This search looked for a crystal among 9 crystals of space group Im-3m whose formation energy came to -0.5427 eV/atom within 0.0400 eV/atom, calculating each candidate in turn with LAK in VASP.

Before the search, the volume per atom of each candidate was known from earlier calculations. The values were these.

```
candidate	volume per atom (Å³)
ZrGa3Ir4	15.34
Cs4GePb3Br12	40.81
Al4Ru3Os	13.64
Al4RuOs3	13.62
Cs4CaPb3Br12	41.30
Cs4SnPb3Br12	42.21
AlGa3Ir4	14.02
Ga3Ir4Si	14.00
Cs4CdPb3Br12	40.66
```

The choice of candidates followed earlier results for crystals of space group Im-3m, in which a larger volume per atom mostly came with a lower formation energy.

1. Cs4CdPb3Br12 was calculated first and gave -1.6622 eV/atom.
2. Since the value was below the target, the search moved to a smaller volume per atom with Ga3Ir4Si, at 14.00 Å³, which gave -0.3686 eV/atom.
3. From the last two results, a straight line gave a volume per atom of roughly 17.59 Å³ for the target. ZrGa3Ir4, with 15.34 Å³, was nearest among those left and gave -0.5746 eV/atom.

The result matched the target of -0.5427 eV/atom within the tolerance, so this crystal was the one sought.